We want to find the share of Al replaced by Si at which Al3SbAsP (P3m1) has a lattice parameter c of 9.7296 Å, to within 0.0100 Å, using LDA calculations in SIESTA 5.4.2. Calculations are available only at the following settings: 0, 3.7, 8.33 and 16.67 %.

The search opens with a run at 3.7 %, which gives 9.9484 Å. The value is above the target, but a single run does not show the direction, so we try 8.33 % next and obtain 9.8894 Å. A straight line through the last two runs reaches the target at about 20.9 %. The nearest available setting is 16.67 %, which gives 9.7350 Å. This is within the tolerance, so the search ends here after three runs.